The goal was to find, among 8 crystals that contain oxygen, a crystal with a maximum zone-centre phonon frequency without LO shift of 1258.01 cm⁻¹, give or take 10.00 cm⁻¹. Candidates were calculated one by one with PBEsol in the unnamed code. The table below shows the mean nearest-neighbour distance for every candidate, taken from earlier calculations.

| candidate | mean nearest-neighbour distance (Å) |
|---|---|
| CaIn2O4 (spinel) | 2.202 |
| Y2O3 (P-3m1) | 2.257 |
| Ce3HfO8 (C2/m) | 2.246 |
| Ca2Cr2O5 (P4/mmm) | 2.036 |
| La2O3 (P-3m1) | 2.419 |
| NbAlO4 (P2_1) | 1.902 |
| Ag2GeO3 (Pmmn) | 1.911 |
| MgP2O6 (C2/m) | 1.585 |

Previous calculations on crystals that contain oxygen had shown a tendency for the maximum zone-centre phonon frequency without LO shift to be lower when the mean nearest-neighbour distance was larger. That tendency guided which candidate came next. The first candidate was La2O3, with a maximum zone-centre phonon frequency without LO shift of 437.74 cm⁻¹. The result fell short, so a crystal with a smaller mean nearest-neighbour distance came next. MgP2O6, at 1.585 Å, gave 1260.45 cm⁻¹. With that result, the search had found its crystal after two runs.